## Matching a required ionisation energy within a set of films that contain gallium

Among 13 films that contain gallium, a crystal with an ionisation energy of 5.9 eV (tolerance 0.1 eV) was sought. Each candidate was calculated in turn with vdW-DF-C09 in SIESTA 5.4.2. All calculations used structures previously relaxed at the PBEsol level.

The table below records the band gap of each candidate, as obtained in earlier calculations.

| candidate | crystal structure | film | band gap (eV) |
|---|---|---|---|
| Ga3SbP2(11-20) | P3m1 | 8.0 Å | 0.875 |
| GaInO3(0001) | R-3 | 9.4 Å | 1.887 |
| AlGa2SbAs2(100) | Pmn2_1 | 4.1 Å | 1.552 |
| GaInSbN(11-20) | R3m | 3.9 Å | 1.559 |
| GaIn2AsP2(010) | Imm2 | 18.4 Å | 0.878 |
| Ga2AsP(110) | – | 8 Å, As at the surface | 0.978 |
| AlGa5N6(10-10) | P31m | 9.5 Å | 2.112 |
| Ga2PN(110) | – | 8 Å, N at the surface | 0.149 |
| GaIn2As3(010) | Cc | 12.6 Å | 0.750 |
| Li3Al2GaO6(010) | C2/m | 8.5 Å | 3.413 |
| GaAs(11-20) | wurtzite | 4.0 Å | 1.795 |
| AlGa3AsP3(11-20) | R3m | 9.7 Å | 0.852 |
| GaP(110) | zinc blende | 17.3 Å | 0.975 |

Among films that contain gallium, earlier data showed band gap and ionisation energy mostly rising together: a larger band gap usually meant a higher ionisation energy. Candidates were picked accordingly.

The first candidate was Ga2PN(110), with an ionisation energy of 5.0 eV. The value was below the target. AlGa2SbAs2(100) followed, with a larger band gap of 1.552 eV, and yielded 5.1 eV. Too low. The next candidate, Li3Al2GaO6(010), had a larger band gap (3.413 eV) and gave 6.1 eV. Too high. The next candidate, AlGa5N6(10-10), had a smaller band gap (2.112 eV) and gave 6.0 eV. This crystal fulfilled the target, 5.9 eV, and the search ended after four runs.